Among 11 crystals of space group R3m that contain selenium, one with a minimum optical phonon frequency of 16.3 cm⁻¹, within 1.0 cm⁻¹, is to be found. Candidates are calculated one at a time with PET-MAD-S 1.6+D3(BJ) in UPET 0.3.1. The mean atomic mass of each candidate is already known and is listed below.

```
candidate    mean atomic mass (u)
ZnSnSe2                      85.5
Zn2Hg2SeS3                   88.4
Bi2Sb2Te5Se                 137.8
BiAsTeSe2                   113.9
BiAsTe2Se                   123.6
ScBiTe2Se                   117.6
Al2TeSe                      65.1
MgHgTeSe                    107.9
In2TeSe                     109.1
Ga2TeSe                      86.5
ZnPbTeSe                    119.8
```

Earlier results for crystals of space group R3m that contain selenium show that those with a higher mean atomic mass mostly have a lower minimum optical phonon frequency. This was used to guide the choice.

1. For In2TeSe, taken first, the minimum optical phonon frequency is 35.1 cm⁻¹.
2. The value lies above the target. A higher mean atomic mass is therefore sought, and Bi2Sb2Te5Se, at 137.8 u, gives 16.7 cm⁻¹.

The target of 16.3 cm⁻¹ is met by this crystal. The search is complete after two runs.